## Finding the biaxial strain in the (110) plane that gives Sr2SnO4 (I4/mmm) the volume per atom we want

For Sr2SnO4 (I4/mmm), we look for the biaxial strain in the (110) plane that brings the volume per atom to 14.995 Å³, within 0.030 Å³. Each run uses PET-OMAD-S in UPET. The runs are limited to -1.6, -0.8, 0, +0.8 and +1.6 %, and nothing in between.

We start at 0 % and get 14.726 Å³.

Right now we are too low. Here the physics helps: stretching a crystal usually gives it more volume. That points us to +0.8 %, which gives 14.864 Å³.

Fitting a straight line to the last two results, we land at roughly +1.56 %. The closest setting is +1.6 %, and there we get 15.004 Å³.

We now hit 14.995 Å³ within the tolerance, which finishes the search after three runs.

Here are all the runs we just went through, in the order we made them.

```json
[
  {"strain (%)": 0, "volume per atom (Å³)": 14.726},
  {"strain (%)": 0.8, "volume per atom (Å³)": 14.864},
  {"strain (%)": 1.6, "volume per atom (Å³)": 15.004}
]
```